**Strain along [110] under uniaxial stress needed for a chosen mean nearest-neighbour distance in Ga5CuSe8 (P-42m)**

I look for the strain along [110] under uniaxial stress that gives Ga5CuSe8 (P-42m) a mean nearest-neighbour distance of 2.4121 Å, within 0.0004 Å. Method: PBEsol, run in GPAW. Only -3.6, -2.4, -1.2 and 0 % can be computed, so I stay with those.

I start at −2.4 %. It gives 2.4097 Å. So far the result is too low. I know that stretching a crystal usually moves its atoms apart. That points to 0 %, and there I got 2.4146 Å. A linear estimate gives about −1.2 %. I take −1.2 %, the nearest setting, and get 2.4123 Å. −1.2 % meets the target with 2.4123 Å. I needed three runs.

I collect all runs in the table below, earliest first.

| strain (%) | mean nearest-neighbour distance (Å) |
|---|---|
| −2.4 | 2.4097 |
| 0 | 2.4146 |
| −1.2 | 2.4123 |